Finding a crystal with a given Fermi velocity among crystals of space group P-6m2

We seek, among 10 crystals of space group P-6m2, a crystal with a Fermi velocity of 3.60 ×10⁵ m/s. A deviation of 0.10 ×10⁵ m/s is accepted. Each candidate is calculated separately with PBEsol, using SIESTA. Each structure had first been relaxed with a different method, PBE.

We already know the mean atomic mass of all candidates. It is listed below.

```
candidate  mean atomic mass (u)
Ti2SeS                     51.7
Mn2PbSb                   109.7
Nb2SeS                     74.2
NbVN2                      43.0
Ni2SeS                     57.1
HfTiN2                     63.6
CoRhRu2                    91.0
TaNbN2                     75.5
NbMoN2                     54.2
LiHfGa                     85.1
```

For crystals of space group P-6m2, earlier results indicate that the mean atomic mass and the Fermi velocity tend to rise together. This informs which candidate to try.

We begin with CoRhRu2. The result is 4.01 ×10⁵ m/s.

The result lies above the target. We therefore turn to a crystal with a lower mean atomic mass: LiHfGa, at 85.1 u. Its value is 3.58 ×10⁵ m/s.

The result matches the target of 3.60 ×10⁵ m/s. This crystal is the one sought.